To find the shear strain ε_xy at which ZnAu (CsCl type) attains a shortest interatomic distance of 2.744 Å, within 0.002 Å, we performed a series of PBE calculations with the unnamed code. Since runs are possible only at 0, +0.29, +0.57, +0.86, +1.14, +1.43, +1.71 and +2 %, the answer is restricted to these values.

Starting at 0 %, we obtain 2.760 Å. With the first run at the edge of the range giving too high a value, the search could continue in one direction only, and the run at +0.57 % then gave 2.750 Å.

The straight line defined by the last two results crosses the target at approximately +0.91 %, so the next run was made at +0.86 %, the nearest available setting. It yields 2.744 Å. The result is thus within the tolerance, and the search concluded after three runs in total.